Here we search for the pressure that gives FeF2 (rutile) a lattice parameter a of 4.4895 Å, to within 0.0100 Å. The calculations are done with PBE, using VASP. We cannot choose any setting we like here. The only ones we can run are 0, 5, 10 and 15 GPa.

To start, we run the calculation at 10 GPa. It gives 4.5613 Å.

The value so far is too high. We know that pressure usually shortens the lattice parameters, so the next setting should lie on the side this points to. We try 15 GPa, which gives 4.4958 Å.

Because this is within the tolerance, the search is finished after two runs.